Finding the biaxial strain in the (001) plane that gives MnCoNi3Pd3 (P-4m2) a chosen density

The question here is which biaxial strain in the (001) plane brings the density of MnCoNi3Pd3 (P-4m2) to 9.87 g/cm³, with a tolerance of 0.01 g/cm³. The runs were done with CHGNet 0.3.0 in the chgnet package. The set of possible settings is limited to -3, -2, -1 and 0 %.

Starting at -3 %, we get 9.93 g/cm³. So far the result is too high, and stretching a crystal usually lowers its density. That points to -1 % as the next setting. It gives 9.81 g/cm³.

A linear estimate from the last two runs puts the target near -2.0 %. We run at -2 %, the closest setting available, and get 9.87 g/cm³. This meets the target of 9.87 g/cm³ within the tolerance, so no further runs are needed. In total the search took three runs.